At what share of P replaced by Sb does the volume per atom of BP (zinc blende) come to 14.57 Å³, within 0.30 Å³? Calculations with PET-MAD-S 1.6 in UPET provide the answer. I could run the calculations only at the following settings: 0, 25, 50, 75 and 100 %.

The first run, at 75 %, gave 16.20 Å³. The result lay above the target, and with only one run the direction was unclear. A run at 25 % gave 13.09 Å³. A linear estimate from the last two results puts the target near 49 %. I used the closest available setting, 50 %, which gave 14.58 Å³. This meets the target: at 50 %, the value is 14.58 Å³. The search took three runs.